### Matching a target band gap among crystals of four elements

The band gap of 10 crystals of four elements is not yet known. One with 3.9 eV, within 0.1 eV, is wanted. They are calculated one at a time with HSE06 in VASP. The crystal structures used here were relaxed beforehand with PBEsol. The mean atomic mass of each candidate is already known:

```
candidate,mean atomic mass (u)
MgPb4TeSe4 (R3m),130
ScCdSbS (R3m),78
ZnCd3Se2S2 (P3m1),78
SrMgFeH6 (F-43m),19
YScAlN3 (C2/m),34
In6Sb4AsP (P3m1),107
Ba2YTaO6 (Fm-3m),64
Cs2SnPbBr6 (P4/mmm),107
BaTi2PbO6 (P4mm),54
HfTiSi2O8 (I-4m2),34
```

Earlier results on crystals of four elements give a trend. Where the mean atomic mass is higher, the band gap is mostly smaller. The choice of candidate follows it.

The search starts with In6Sb4AsP, whose band gap is 0.0 eV. That is too low. The next candidate has a lower mean atomic mass. It is SrMgFeH6, at 19 u, and it gives 4.0 eV. This crystal is the one sought. No further candidates need checking.